**Formation energy as a selection criterion within crystals of space group P-6m2**

This section describes a search among 16 crystals of space group P-6m2 for a formation energy of -0.99 eV/atom, within a tolerance of 0.06 eV/atom. Each candidate was calculated in turn with PBEsol as implemented in the unnamed code. Earlier calculations give the mean nearest-neighbour distance of every candidate. These values are collected in the table below.

| candidate | mean nearest-neighbour distance (Å) |
|---|---|
| ZrGeN2 | 2.28 |
| InBiS2 | 2.70 |
| TaNbB2 | 2.21 |
| Ti5C2N3 | 2.14 |
| ZnAlCu12Bi2 | 2.56 |
| Ti2BrN | 2.29 |
| TaNb7N8 | 2.19 |
| TiAlWC | 2.27 |
| Zr2Ta3NbN6 | 2.20 |
| Zr2HfTaN4 | 2.23 |
| AlInSn4As2 | 2.87 |
| LiCuAu2Se2 | 2.66 |
| Ag3Rh | 2.78 |
| InPd2Sb | 2.72 |
| CaAlGe | 2.71 |
| Sr2NiCuAs2 | 2.65 |

In earlier results for crystals of space group P-6m2, the mean nearest-neighbour distance and the formation energy mostly rise together, so that a larger mean nearest-neighbour distance goes with a higher formation energy. We use this to pick candidates.

Starting with InBiS2, we obtain a formation energy of -0.12 eV/atom.

Too high a value calls for a smaller mean nearest-neighbour distance. The next candidate is Ti2BrN, at 2.29 Å, and it gives -1.01 eV/atom.

This crystal is the one we were looking for, and the search ends here.